One candidate at a time, MACE-MPA-0+D3(BJ) calculations in MACE 0.3.16 give the density of 9 crystals of four elements, until one reaches 4.51 g/cm³ within 0.10 g/cm³. Each candidate's mean atomic mass is available in advance and appears in the table below.

```
candidate           mean atomic mass (u)
La2LuAlO6 (C2/m)                    57.6
CdCu2GeTe4 (I-4)                   102.8
CaZrAl2O6 (P4/mmm)                  28.1
ZrHfN2Cl2 (R3m)                     61.4
SrCaZr2O6 (Cmmm)                    40.6
Sc2Sb2Te5Se (Cm)                   105.0
Li2CdSiO4 (C222_1)                  27.3
KScSn2O6 (Amm2)                     41.7
SrHf2PbO6 (Pmm2)                    74.8
```

Among crystals of four elements, a higher mean atomic mass mostly goes with a higher density, according to earlier results. This guides the choice of candidates. The first candidate is SrCaZr2O6, with a density of 4.89 g/cm³. The result lies above the target. Next is CaZrAl2O6, whose mean atomic mass of 28.1 u is lower, and the calculation gives 4.77 g/cm³. Too high. The next candidate, Li2CdSiO4, has a lower mean atomic mass of 27.3 u and gives 3.83 g/cm³. The search ends without a match. Based on the results so far and the rule that guided the search, the wanted crystal should have a mean atomic mass between 27.3 u and 28.1 u, but none of the untried candidates falls in this range. The closest result came from CaZrAl2O6, with 4.77 g/cm³.